Finding the right biaxial strain in the (110) plane for the strain normal to the plane of Zr3VC4 (Pm-3m)

We looked for the biaxial strain in the (110) plane that brings the strain normal to the plane of Zr3VC4 (Pm-3m) to 1.2 %, with a tolerance of 0.1 %, using PET-OMat-S in UPET. The calculations could be done at -2, -1, +1 and +2 % only.

The run at +2 % comes out at -1.0 %. So far the value is too low. We know that a crystal that is stretched in a plane usually gets thinner across it, so the next step was -1 %, which gave 0.6 %. Following a straight line through the two latest points, the target should be at roughly -2.1 %. At -2 %, the closest setting available, we get 1.2 %. That lies within the tolerance of the target, so no more runs are needed.